Using the unnamed code with r2SCAN, several runs were made to find the pressure at which Y2InCu3O6 (C2/m) has a density of 5.59 g/cm³, allowing a difference of 0.02 g/cm³. It should be kept in mind that runs are possible only at 0, 4, 8 and 12 GPa.

The value at 0 GPa, the first setting tried, is 5.41 g/cm³. Because pressure raises the density, and the value at this point is too low, it makes sense to move to 4 GPa. This run gave 5.58 g/cm³. The result is within the tolerance, so the search is complete after two runs.